The task is to find the biaxial strain in the (001) plane for which the density of B2PN (Cm) equals 3.261 g/cm³, allowing 0.008 g/cm³. Runs are done with PBEsol in VASP 6.6.1. Possible settings for the runs: -1.5, -0.75, 0, +0.75 and +1.5 % only.

First run at 0 %: 3.220 g/cm³. -0.75 % next, because the value is too low and stretching a crystal usually lowers its density. Result: 3.259 g/cm³. Inside the tolerance, so search finished. Total: two runs.